### Controlling the density of WSi2 (I4/mmm) by pressure

At what pressure does the density of WSi2 (I4/mmm) reach 10.01 g/cm³ within 0.04 g/cm³? Runs with PBE in the unnamed plane-wave code settle this. Calculations are available only at -2, -1, 0, 1.8, 4.2, 9, 18, 30, 45 and 60 GPa, so the answer must be chosen from these settings.

The search begins at 0 GPa with a value of 9.71 g/cm³.
Because pressure raises the density, a value that is too low calls for a move to 1.8 GPa. That setting gives 9.79 g/cm³.
The last two points, joined by a straight line, meet the target at roughly 6.8 GPa. The closest available setting is 9 GPa, with a result of 10.09 g/cm³.
Between 1.8 GPa and 9 GPa the value passes the target, so the search continues at 4.2 GPa, which gives 9.90 g/cm³.
No available setting meets the target. The results for 4.2 GPa and 9 GPa, which are neighbouring settings, bracket 10.01 g/cm³, but neither lies within the tolerance. The closer is 9 GPa, with 10.09 g/cm³, and a straight line between the two results reaches 10.01 g/cm³ at about 7.0 GPa.